Search among 12 crystals that contain silicon for a shear modulus of 20.7 GPa, within 5.0 GPa. Each candidate is calculated separately with rev-vdW-DF2, using CP2K.

The table gives the formation energy of the candidates, taken from earlier calculations.

```json
[
  {"candidate": "TiSiC2 (P-6m2)", "formation energy (eV/atom)": 0.2261},
  {"candidate": "RuSi (CsCl type)", "formation energy (eV/atom)": -0.5439},
  {"candidate": "SiC3 (P-4m2)", "formation energy (eV/atom)": 0.3980},
  {"candidate": "SiSnC2 (P-6m2)", "formation energy (eV/atom)": 1.1493},
  {"candidate": "Si3Sn4C (Pm)", "formation energy (eV/atom)": 0.2919},
  {"candidate": "SiSeS (P3m1)", "formation energy (eV/atom)": -0.4807},
  {"candidate": "Si2SnC (Fmm2)", "formation energy (eV/atom)": 0.4396},
  {"candidate": "PtIrSi2 (Pmn2_1)", "formation energy (eV/atom)": -0.6388},
  {"candidate": "Si3N4 (I-43d)", "formation energy (eV/atom)": -1.1344},
  {"candidate": "SiPbC2 (P-6m2)", "formation energy (eV/atom)": 1.5891},
  {"candidate": "Si3Ge5Pb2 (I-4m2)", "formation energy (eV/atom)": 0.2006},
  {"candidate": "Sc3GaSi (Pm-3m)", "formation energy (eV/atom)": -0.1673}
]
```

Among crystals that contain silicon, a higher formation energy has mostly gone with a lower shear modulus in earlier results. The search uses this as a guide.

1. We start with Si3N4. The result is 149.4 GPa.
2. Too high, so a higher formation energy is chosen: TiSiC2, at 0.2261 eV/atom. Result: 56.9 GPa.
3. Fitting a straight line to the last two results gives a formation energy of roughly 0.7585 eV/atom. Of those left, Si2SnC (0.4396 eV/atom) is nearest, and its value is 55.7 GPa.
4. Since the value exceeds the target, we move to a higher formation energy and take SiSnC2, whose formation energy is 1.1493 eV/atom. The result is 22.9 GPa.

The tolerance is met, and the search ends with this crystal.